Choosing from crystals of three elements by maximum zone-centre phonon frequency without LO shift

I looked for a crystal among 12 crystals of three elements with a maximum zone-centre phonon frequency without LO shift of 603.1 cm⁻¹ within 20.0 cm⁻¹, calculating one candidate at a time with r2SCAN+rVV10 in the unnamed plane-wave code.

Below is the bulk modulus of each candidate, taken from earlier calculations.

```
candidate         bulk modulus (GPa)
ScInO3 (R-3)                  187.04
ZrPdS4 (P2/m)                  38.04
Al3As2P (Imm2)                 82.17
MgTiO3 (R3c)                  181.59
WMoSe4 (P-6m2)                 50.64
ZnCoSe2 (P-4m2)                25.98
W3MoO8 (P-6m2)                118.36
Zr2SeS3 (P3m1)                 36.65
CdCoSe2 (P-4m2)                27.26
GaInSe2 (P6_3mc)               29.31
SiPbS4 (P-4m2)                 31.82
MoTeSe (P6_3mc)                45.39
```

In earlier results for crystals of three elements, the maximum zone-centre phonon frequency without LO shift was mostly higher where the bulk modulus was higher. I took this as the guide for the search. The first candidate is Zr2SeS3, with a maximum zone-centre phonon frequency without LO shift of 340.9 cm⁻¹. That is too low, so the next candidate has a higher bulk modulus: Al3As2P, at 82.17 GPa. It gives 425.4 cm⁻¹. The linear estimate from the last two results is a bulk modulus of about 177.90 GPa. The closest remaining candidate is MgTiO3, at 181.59 GPa, giving 800.5 cm⁻¹. The last two results give a linear estimate of about 129.27 GPa for the bulk modulus. Among the remaining candidates, W3MoO8 is nearest at 118.36 GPa. It gives 750.0 cm⁻¹. The search is done and did not find the crystal. Judging from the rule and the four runs made, it should have a bulk modulus between 82.17 GPa and 118.36 GPa, and none of the candidates not yet tried lies between those values. Of what was computed, W3MoO8 came closest at 750.0 cm⁻¹.